Search among crystals of space group I4/mmm for a given volume per atom

Which of these 10 crystals of space group I4/mmm reaches a volume per atom of 15.07 Å³ within 0.20 Å³? Running them in turn with PBEsol in the unnamed plane-wave code. Table of candidates with their known mean atomic mass:

```
candidate	mean atomic mass (u)
Cu3Pt	96
Nb3Cu2	81
Ti3Ru2	69
Sr2VO4	41
BaMn2Sn2	97
Ba4ZrHfPb2O12	71
Ti4CN2	33
Zr3CN2	52
Al3W	66
Zr3Ta2CN4	70
```

For crystals of space group I4/mmm, a higher mean atomic mass mostly goes with a larger volume per atom. That is from earlier results. We use it to pick the next candidate.

Started with Zr3Ta2CN4. Got 11.42 Å³. This is below the target, so a crystal with a higher mean atomic mass is next: BaMn2Sn2, with 97 u. It gives 24.36 Å³. From the last two results, a straight line points to a mean atomic mass of about 78 u. Ran Nb3Cu2 (81 u): 15.30 Å³. The value is too high. With a lower mean atomic mass of 71 u, Ba4ZrHfPb2O12 is next and gives 15.02 Å³. This crystal is the one we wanted. Search done after four runs.